### A search over shear strain between [001] and [100] for the wanted band gap of MgH2 (rutile)

Which shear strain between [001] and [100] brings the band gap of MgH2 (rutile) to 3.305 eV? We accept anything within 0.009 eV. To find out, we run LDA in FLEUR MaX-R8.1. The geometries were fixed in advance. They had been relaxed with PBEsol. The catch is that runs exist for 0, +2.25, +4.5 and +6.75 % and for nothing in between.

We start at +4.5 %. The result is 3.243 eV. Too low. With only one point, the direction is unclear. A second run at 0 % gives 3.333 eV. Use the last two points for a linear estimate. That gives about +1.4 %. The available setting nearest to it is +2.25 %, with 3.310 eV. That result falls inside the tolerance. The search ends here, with three runs in total.